### Search over share of Ru replaced by Co for the target volume per atom of AlRu (CsCl type)

Target: a volume per atom of 12.217 Å³ for AlRu (CsCl type), tolerance 0.100 Å³. Variable: share of Ru replaced by Co. Calculations: PBEsol in VASP 6.6.1. The accessible settings are limited to 0, 33.3, 66.7 and 100 %.

Starting at 66.7 %, the calculation gives 11.943 Å³.
With the value too low and no direction yet known, the next setting is 100 %. Result: 11.244 Å³.
The step increased the deviation. Going the other way, to 33.3 %, gives 12.609 Å³.
The results for the adjacent settings 33.3 % and 66.7 % enclose 12.217 Å³, yet each lies outside the tolerance. The closest result belongs to 66.7 % and amounts to 11.943 Å³. Joining the two results by a straight line gives an estimate of about 53 % for the target.